For Mg2SiSnO6 (R3), the mean nearest-neighbour distance should come to 1.9095 Å, within 0.0020 Å, and the task is to find the biaxial strain in the (0001) plane that does this. Calculations are made with PBE in the unnamed plane-wave code. The calculations can be set up at -1.5, 0, +1.5 and +3 %, and at no other settings.

The run at 0 % comes out at 1.8972 Å.

The value so far is too low. Since stretching a crystal usually moves its atoms apart, the next run moves to +3 %, which gives 1.9247 Å.

A linear estimate from the last two points puts the target near +1.3 %. I run at +1.5 %, the closest setting, and get 1.9104 Å.

This meets the target of 1.9095 Å within the tolerance, which ends the search.